**Finding the biaxial strain in the (001) plane that gives Li2TiF6 (P4_2/mnm) a target maximum zone-centre phonon frequency without LO shift**

At what biaxial strain in the (001) plane does Li2TiF6 (P4_2/mnm) reach a maximum zone-centre phonon frequency without LO shift of 712.29 cm⁻¹, within 0.90 cm⁻¹? I worked it out with PET-MAD-S 1.6 calculations in UPET. For this I'm restricted to runs at -4.5, -3, -1.5 and 0 %.

My first run was at 0 %, which gives 695.18 cm⁻¹. A run at one limit of the range gave a value that is too low. The search can only move inward from there. Next comes -3 %, with a result of 706.44 cm⁻¹.

From a linear estimate on the last two runs, the target should be at about -4.6 %. I went with -4.5 %, the nearest option, and it gives 712.52 cm⁻¹. Since this is within the tolerance, I ended the search here.